Finding the right strain along [0001] under uniaxial stress for the density of InAuTeSe (R3m)

The goal is to find the strain along [0001] under uniaxial stress at which the density of InAuTeSe (R3m) comes to 6.61 g/cm³, give or take 0.01 g/cm³. The tool for this is PBE, run in VASP. Runs were possible at a fixed set of values, namely 0, +0.8, +1.6 and +2.4 %.

At 0 %, the first calculation yields 6.66 g/cm³. The result is too high. Basic physics says that stretching a crystal usually lowers its density. This makes +1.6 % the sensible next setting. It returns 6.56 g/cm³.

A straight line through the last two runs reaches the target at about +0.80 %. The nearest available setting is +0.8 %, which gives 6.61 g/cm³. It lies within the tolerance of the target. No further run is needed.